The task is to find, among 9 crystals that contain aluminium, a crystal with a maximum zone-centre phonon frequency without LO shift of 643 cm⁻¹, within 10 cm⁻¹. The maximum zone-centre phonon frequency without LO shift is computed for one candidate after another, using PET-OMat-S in UPET 0.3.1.

For each candidate, the volume per atom is known from earlier work. We list them here.

| candidate | structure | volume per atom (Å³) |
|---|---|---|
| Al2CoCu | R3m | 13.3 |
| Al3AgPtRh | P4mm | 15.0 |
| Hf4AlN3 | P6_3/mmc | 13.8 |
| Sc3AlInN5 | Imm2 | 11.3 |
| NbAl10W | P312 | 15.8 |
| Al3AsS3 | R3m | 21.2 |
| AlInCo6N2 | P4/mmm | 10.9 |
| Al3SbAsP | Imm2 | 24.6 |
| V2Al3As3 | R32 | 15.9 |

We can use a trend found in earlier results for crystals that contain aluminium. In these crystals, the maximum zone-centre phonon frequency without LO shift is mostly lower where the volume per atom is larger. That guides our choice.

First we take Al3SbAsP. Its maximum zone-centre phonon frequency without LO shift is 392 cm⁻¹. The last result lies below the target. We pick NbAl10W, since its volume per atom of 15.8 Å³ is smaller. Its result is 372 cm⁻¹. The rule of thumb fails for NbAl10W. Its result lies further from the target. The volume per atom is only a rough guide, and we continue. We are below the target. We therefore move to a smaller volume per atom. The candidate AlInCo6N2 has 10.9 Å³ and gives 637 cm⁻¹. The value matches the target within the tolerance. This crystal is the one sought, found after three runs.